# Finding the pressure at which FeC5O5 (C2/c) reaches a set volume per atom

Using r2SCAN+D3(BJ) in the unnamed plane-wave code, runs at several settings of pressure are made until the volume per atom of FeC5O5 (C2/c) lies within 0.100 Å³ of 13.589 Å³. Runs can be done only at 0, 1, 2 and 3 GPa.

Starting at 0 GPa, the result is 15.041 Å³. Here the value is too high. It is known that pressure lowers the volume per atom, so 2 GPa is chosen next. The run gives 13.303 Å³. With the target between the results at 0 GPa and 2 GPa, a setting in between, 1 GPa, gives 13.951 Å³. Final answer: none of the settings works. The results for 1 GPa and 2 GPa, two neighbouring settings, bracket the target of 13.589 Å³, but both lie outside the tolerance. The best is 2 GPa, with 13.303 Å³. Linear interpolation reaches the target at roughly 1.6 GPa.